The question addressed here is which of 12 crystals of space group Cmmm has a minimum direct gap of 4.291 eV, within 0.100 eV. The minimum direct gap is calculated for one candidate at a time with PBE in VASP. The table below lists the formation energy of every candidate, taken from earlier calculations.

```
candidate,formation energy (eV/atom)
Ca3BeF8,-3.464
La2YTaO7,-3.334
BaSrZr2O6,-3.286
SrCd4PbO6,-1.102
Nb2O5,-2.689
YSc2InN4,-1.246
SiCO4,-0.886
Nb3O7F,-2.742
YAl2GaN4,-0.800
LiTa2AgO6,-2.311
YSc2Al3O9,-2.979
Si2GeSnO8,-2.024
```

Earlier results for crystals of space group Cmmm show that those with a higher formation energy mostly have a smaller minimum direct gap, and this tendency guides the choice of candidates.

Starting with SiCO4, the calculated minimum direct gap amounts to 1.963 eV.

The value lies below the target. The next candidate is therefore Nb2O5, with a lower formation energy of −2.689 eV/atom, and its calculation yields 2.237 eV.

As the result is too low, La2YTaO7 is chosen next, its formation energy of −3.334 eV/atom being lower. It produces 3.391 eV.

Since the value falls short of the target, the search turns to a crystal with a lower formation energy, namely Ca3BeF8 (−3.464 eV/atom). The result is 5.424 eV.

The search ended without a match. The results obtained and the rule that guided the search indicate that the sought crystal would have a formation energy between −3.464 eV/atom and −3.334 eV/atom, yet none of the remaining candidates falls within that range. The closest result was that of La2YTaO7, at 3.391 eV.